**How the share of Te replaced by Se can be chosen to give BiSbTe3 (R3m) a required Young's modulus**

This section shows how the share of Te replaced by Se needed for a Young's modulus of 63.33 GPa in BiSbTe3 (R3m) can be found by calculation. We accept a deviation of 0.50 GPa and use LDA in CP2K. The calculations can be carried out only at the following settings: 0, 33.3, 66.7 and 100 %.

To begin with, we try 100 %, and the result is 72.91 GPa.

Since the first run sat at the edge of the available settings and its value was too high, the remaining settings all lie on one side. Of these, 33.3 % is tried next and gives 68.44 GPa.

The change went the right way but fell short. A further step, to 0 %, yields 63.39 GPa.

This is within the tolerance of the target, so the search ends here after three runs.